Task: find the biaxial strain in the (001) plane at which LiCl (rock salt) has a band gap of 6.253 eV, within 0.020 eV. The runs use PBEsol in VASP. The available settings are 0, +1.2, +2.4 and +3.6 %, and no others.

At 0 %, the first run gives 6.370 eV. The first value was too high, and it came from an end setting. Only one direction is open. The next run uses +2.4 % and gives 6.144 eV. A linear estimate from the last two runs gives about +1.2 %. The closest setting we can use is +1.2 %. The result is 6.258 eV. This is within the tolerance. The search ends.